The question was which of 11 crystals of space group R3 had a minimum direct gap of 4.40 eV, within 0.10 eV. We calculated the minimum direct gap one candidate at a time, with HSE06@PBE in GPAW. The structures we used had already been relaxed with PBE, a different method from the one used here.

For every candidate the mean atomic mass was on hand from the start, listed in the table below.

| candidate | mean atomic mass (u) |
|---|---|
| LiNb2HO6 | 28.98 |
| Mg5ZnSe6 | 55.06 |
| NaLiTa2S6 | 58.42 |
| Na2BiSbO6 | 47.27 |
| Li2GeTeO6 | 31.01 |
| Mg5ZnS6 | 31.61 |
| La5AlO9 | 57.70 |
| YGa2BiO6 | 53.33 |
| Li2NbBiO6 | 41.18 |
| ZnSn5Se6 | 94.40 |
| Mg5ZnO6 | 23.57 |

Earlier results for crystals of space group R3 showed that those with a higher mean atomic mass mostly had a smaller minimum direct gap. We used that to guide the choice. First up was NaLiTa2S6. Its minimum direct gap was 1.93 eV. That was too low, so the next crystal had a lower mean atomic mass. It was Mg5ZnO6, with 23.57 u, and it gave 4.46 eV. So this was the crystal we had been looking for.